Among 13 crystals that contain hydrogen, a crystal with a density of 1.3 g/cm³, within 0.2 g/cm³, is sought. Each candidate is calculated in turn with PET-MAD-S 1.6 using UPET.

Known values of mean atomic mass for all candidates are given below.

| candidate | structure | mean atomic mass (u) |
|---|---|---|
| CsAlH4 | Cmc2_1 | 27 |
| Ag4AsH | R-3m | 85 |
| Rb2Sn2H5Br | P4/mmm | 49 |
| Li8PH2N | I-4 | 9 |
| ZrTiH2 | Pm | 35 |
| Na3AsP2H18 | P-3m1 | 9 |
| KMgH3 | cubic perovskite | 13 |
| ZnSn2H6 | I4/mmm | 34 |
| V2H | I4_1/amd | 34 |
| MgZnH3F | Cm | 19 |
| CaHCl | P6_3/mmc | 26 |
| YHSe | P-6m2 | 56 |
| ZrHgH6 | R-3m | 37 |

The choice of candidates follows a trend seen in earlier results for crystals that contain hydrogen, where a higher mean atomic mass mostly goes with a higher density.

For V2H, the first candidate, the density comes out as 6.0 g/cm³.

Too high. Moving to a lower mean atomic mass, the next candidate is Li8PH2N (9 u), with a result of 1.2 g/cm³.

The result agrees with the target of 1.3 g/cm³ within the tolerance. The search ends with this crystal.